For SiO2 (rutile), the aim is to locate the pressure at which the lattice parameter c equals 2.6511 Å within 0.0007 Å. The runs below were done with LDA in CP2K. For this question the available runs cover 0, 2, 4 and 8 GPa only.

Starting at 2 GPa, the calculation gives 2.6622 Å. The value so far is too high, and since pressure usually shortens the lattice parameters, the next setting to try is 8 GPa, which gives 2.6513 Å. The search ends here, since 2.6513 Å at 8 GPa is within the tolerance. It took two runs.